The aim is a pressure of -0.7 GPa for SiO2 (P3_221), within 0.1 GPa, by changing the isotropic strain. Each setting was calculated with LDA, using the unnamed plane-wave code. Keep in mind that we can only run the calculations at +0.75, +1.5, +2.25 and +3 %, so the answer has to be one of those settings.

I started at +2.25 %, which gives -1.9 GPa.

The current result is too low, and compressing the lattice raises the pressure. Putting those two together, the next setting to try was +0.75 %. It gave -0.7 GPa.

Since this is within the tolerance, the search is finished, with two runs in total.